The task is to find which of 10 point defects in crystals that contain oxygen has a defect formation energy of 2.9 eV, within 0.2 eV. We shall calculate the defect formation energy with PBE in VASP, taking one candidate after another.

Earlier calculations give the outward shift of the neighbours for every candidate, as shown here.

```json
[
  {"candidate": "SiSn3O8", "crystal structure": "R-3", "defect": "O vacancy (next to 3 Sn), cell of 23 atoms", "mean outward shift of neighbours (Å)": -0.072},
  {"candidate": "Mg2SiGeO6", "crystal structure": "Cm", "defect": "O vacancy (next to 1 Ge and 2 Mg), cell of 29 atoms", "mean outward shift of neighbours (Å)": 0.012},
  {"candidate": "Li2CuO2", "crystal structure": "Immm", "defect": "O vacancy, cell of 24 atoms", "mean outward shift of neighbours (Å)": 0.059},
  {"candidate": "LiNbGeO5", "crystal structure": "Pnma", "defect": "O vacancy (site 1 of 4), cell of 31 atoms", "mean outward shift of neighbours (Å)": -0.383},
  {"candidate": "SrTiO3", "crystal structure": "cubic perovskite", "defect": "Sr-on-Ti antisite, cell of 35 atoms", "mean outward shift of neighbours (Å)": 0.240},
  {"candidate": "MgZn5O6", "crystal structure": "R3", "defect": "Zn vacancy (site 2 of 3), cell of 23 atoms", "mean outward shift of neighbours (Å)": 0.273},
  {"candidate": "MgZnO2", "crystal structure": "C2/m", "defect": "Mg-on-Zn antisite, cell of 32 atoms", "mean outward shift of neighbours (Å)": -0.030},
  {"candidate": "HfTiO4", "crystal structure": "P2_1", "defect": "O vacancy (site 4 of 4), cell of 23 atoms", "mean outward shift of neighbours (Å)": 0.097},
  {"candidate": "ZnBe3O4", "crystal structure": "Amm2", "defect": "Zn vacancy, cell of 31 atoms", "mean outward shift of neighbours (Å)": -0.007},
  {"candidate": "Ba2ZrHfO6", "crystal structure": "P4/mmm", "defect": "Ba vacancy, cell of 29 atoms", "mean outward shift of neighbours (Å)": 0.085}
]
```

In earlier results for point defects in crystals that contain oxygen, the outward shift of the neighbours and the defect formation energy mostly rise together, with a larger outward shift of the neighbours going with a higher defect formation energy. This tells us which candidate to pick. First, the Ba vacancy in Ba2ZrHfO6: the calculation gives 8.1 eV. We are above the target, so we go to the O vacancy in SiSn3O8, whose outward shift of the neighbours is smaller at -0.072 Å. This gives 3.0 eV. This lies within the tolerance, so we have found our crystal after two runs.